## Which of the crystals of space group Pc has the target band gap?

Among 11 crystals of space group Pc, we want one whose band gap comes to 1.96 eV, within 0.10 eV. Calculations run one candidate at a time with HSE06@PBE in GPAW. We took structures that had already been relaxed with PBEsol.

Below is the mean atomic mass for all candidates, known before the search starts.

| candidate | mean atomic mass (u) |
|---|---|
| Zn2SiSnN4 | 41.7 |
| KH2BrCl2O | 29.7 |
| KH2Br3O | 42.4 |
| AlGaIn2N4 | 47.8 |
| Li2GeSnN2O2 | 33.2 |
| TaAlO4 | 45.3 |
| Li2Ga2SO3 | 29.2 |
| Al3InO6 | 29.2 |
| KH2Cl3O | 23.4 |
| ZnPdP4 | 49.3 |
| Mg2GeSnN4 | 37.0 |

For crystals of space group Pc, earlier calculations suggest that the mean atomic mass and the band gap tend to move in opposite directions: a higher mean atomic mass mostly means a smaller band gap. That guides which candidate to try.

First up is Zn2SiSnN4, with a band gap of 2.65 eV. Being too high, this points towards a higher mean atomic mass. The candidate AlGaIn2N4, with a mean atomic mass of 47.8 u, gives 1.99 eV. This is the crystal we were looking for, so the search stops here.